# Control of the Fermi velocity of Rh (fcc) by biaxial strain in the (001) plane

At which biaxial strain in the (001) plane does the Fermi velocity of Rh (fcc) reach 6.332 ×10⁵ m/s, within 0.010 ×10⁵ m/s? We answer this with PBEsol calculations in the unnamed plane-wave code. The accessible settings are restricted to -3, -2, -1 and 0 %.

A first calculation at −2 % yields 6.352 ×10⁵ m/s.

Since the result is too high and a single run fixes no direction, −1 % is tried next and gives 6.296 ×10⁵ m/s.

The neighbouring settings −2 % and −1 % bracket the target of 6.332 ×10⁵ m/s, but neither result is within tolerance. The closest is −2 %, with 6.352 ×10⁵ m/s. Linear interpolation between the two reaches the target at about −1.6 %.